## Searching crystals of space group R32 that contain oxygen for a wanted minimum direct gap

The question was which of 12 crystals of space group R32 that contain oxygen had a minimum direct gap of 4.04 eV, within 0.20 eV. We calculated the minimum direct gap one candidate at a time, with HSE06@PBE in GPAW. Before these calculations, the structures were relaxed with PBEsol.

The mean atomic mass was already known for every candidate. It is listed below.

```
candidate   mean atomic mass (u)
KBe2BO3F2                     17
CsBe2BO3F2                    28
KLiNb2O6                      33
AlBiO3                        57
RbBe2BO3F2                    22
Na2TaNO6                      34
KZn2BCl2O3                    33
KLiTa2O6                      50
NaLiNb2O6                     31
LiNb2AgO6                     40
LiBe2BO3F2                    14
NaLiBi2O6                     54
```

We relied on a trend seen in crystals of space group R32 that contain oxygen. Where the mean atomic mass was higher, the minimum direct gap was mostly smaller. The next candidate was picked on that basis. The first candidate was KZn2BCl2O3. Its minimum direct gap came out as 6.11 eV. Too high. The next candidate needed a higher mean atomic mass. KLiTa2O6 had 50 u and gave 4.38 eV. From the last two results, a straight line pointed to a mean atomic mass near 53 u. We took NaLiBi2O6, whose mean atomic mass was 54 u. It gave 1.50 eV. The search ended without a match. The results so far and the search rule put the wanted mean atomic mass between 50 u and 54 u. No untried candidate lay in that range. The closest result was that of KLiTa2O6, at 4.38 eV.